Here 16 films with (100) faces that contain nitrogen are checked one at a time for a density of states near the Fermi level of 0.253 states/eV per atom, to within 0.020 states/eV per atom, using r2SCAN in VASP 6.6.1.

From earlier calculations, we already know the mean nearest-neighbour distance of every candidate. The table lists them.

```json
[
  {"candidate": "WMoN(100)", "crystal structure": "I-4m2", "film": "6.3 Å", "mean nearest-neighbour distance (Å)": 2.0899},
  {"candidate": "Zr2HfTi3N6(100)", "crystal structure": "C2/m", "film": "14.0 Å", "mean nearest-neighbour distance (Å)": 2.1209},
  {"candidate": "TaWN2(100)", "crystal structure": "Imm2", "film": "5.8 Å", "mean nearest-neighbour distance (Å)": 2.0983},
  {"candidate": "Ta3WN4(100)", "crystal structure": "Imm2", "film": "7.3 Å", "mean nearest-neighbour distance (Å)": 2.1283},
  {"candidate": "ZrHf5N6(100)", "crystal structure": "C2/m", "film": "6.8 Å", "mean nearest-neighbour distance (Å)": 2.1984},
  {"candidate": "Ta2W2CN3(100)", "crystal structure": "Imm2", "film": "5.8 Å", "mean nearest-neighbour distance (Å)": 2.0963},
  {"candidate": "Ti3CN2(100)", "crystal structure": "C2/m", "film": "13.5 Å", "mean nearest-neighbour distance (Å)": 2.0640},
  {"candidate": "ZrTiN(100)", "crystal structure": "Pmn2_1", "film": "7.9 Å", "mean nearest-neighbour distance (Å)": 2.0606},
  {"candidate": "Ti5VN6(100)", "crystal structure": "C2/m", "film": "18.8 Å", "mean nearest-neighbour distance (Å)": 2.0614},
  {"candidate": "Hf6CN5(100)", "crystal structure": "C2/m", "film": "6.8 Å", "mean nearest-neighbour distance (Å)": 2.1989},
  {"candidate": "Nb2CN(100)", "crystal structure": "Imm2", "film": "8.9 Å", "mean nearest-neighbour distance (Å)": 2.1440},
  {"candidate": "HfTiN2(100)", "crystal structure": "C2/m", "film": "4.6 Å", "mean nearest-neighbour distance (Å)": 2.0283},
  {"candidate": "Ti2VMoN2(100)", "crystal structure": "Imm2", "film": "6.0 Å", "mean nearest-neighbour distance (Å)": 1.9745},
  {"candidate": "La2BiN(100)", "crystal structure": "P4/nmm", "film": "7.2 Å", "mean nearest-neighbour distance (Å)": 2.5856},
  {"candidate": "Ti5MoN6(100)", "crystal structure": "C2/m", "film": "13.4 Å", "mean nearest-neighbour distance (Å)": 2.0627},
  {"candidate": "ZrTi2N3(100)", "crystal structure": "C2/m", "film": "19.6 Å", "mean nearest-neighbour distance (Å)": 2.1096}
]
```

For films with (100) faces that contain nitrogen, the mean nearest-neighbour distance and the density of states near the Fermi level have mostly moved in opposite directions in earlier results. So we pick candidates with that in mind.

First up is ZrTiN(100), with a density of states near the Fermi level of 0.820 states/eV per atom.

The result is too high. We move to La2BiN(100), whose mean nearest-neighbour distance is larger at 2.5856 Å, and get 0.261 states/eV per atom.

This is the crystal we were looking for, so the search stops here.